The aim is to find a crystal among 16 crystals that contain nitrogen whose estimated Vickers hardness is 6.8 GPa, accurate to 0.6 GPa. Candidates are run one at a time with PET-OMat-S in UPET 0.3.1. The table below lists the volume per atom for each candidate, taken from earlier calculations.

```json
[
  {"candidate": "Ga5In3N8", "structure": "P3m1", "volume per atom (Å³)": 13.353},
  {"candidate": "In4As2PN", "structure": "Cm", "volume per atom (Å³)": 24.945},
  {"candidate": "GaBN2", "structure": "R3m", "volume per atom (Å³)": 8.797},
  {"candidate": "Al2GaB3N6", "structure": "Cm", "volume per atom (Å³)": 8.485},
  {"candidate": "In5As2N3", "structure": "I-4m2", "volume per atom (Å³)": 20.788},
  {"candidate": "Al3Ga3AsN5", "structure": "Cm", "volume per atom (Å³)": 12.762},
  {"candidate": "Ga3InAsN3", "structure": "P3m1", "volume per atom (Å³)": 15.431},
  {"candidate": "AlGa2In3N6", "structure": "P31m", "volume per atom (Å³)": 13.685},
  {"candidate": "B6PN5", "structure": "R3", "volume per atom (Å³)": 6.886},
  {"candidate": "GaN", "structure": "wurtzite", "volume per atom (Å³)": 11.754},
  {"candidate": "AlGaPN", "structure": "Pmn2_1", "volume per atom (Å³)": 15.651},
  {"candidate": "Al2InP2N", "structure": "I-4m2", "volume per atom (Å³)": 18.189},
  {"candidate": "Al2InAs2N", "structure": "I-4m2", "volume per atom (Å³)": 19.673},
  {"candidate": "Al4In2P5N", "structure": "Cm", "volume per atom (Å³)": 20.633},
  {"candidate": "Al3GaP2N2", "structure": "Pm", "volume per atom (Å³)": 15.193},
  {"candidate": "Al3PN2", "structure": "Imm2", "volume per atom (Å³)": 13.329}
]
```

Among crystals that contain nitrogen, a larger volume per atom has mostly gone with a lower estimated Vickers hardness in earlier results. We use this to choose the next candidate.

We start with Al3PN2, which gives 12.5 GPa. Too high, then, so we look for a larger volume per atom and pick AlGaPN (15.651 Å³). The result is 9.1 GPa. The last two results, taken on a straight line, reach the target at a volume per atom of approximately 17.222 Å³. The candidate closest to this value is Al2InP2N (18.189 Å³), for which the result is 6.6 GPa. This is the crystal we were looking for, so the search ends here.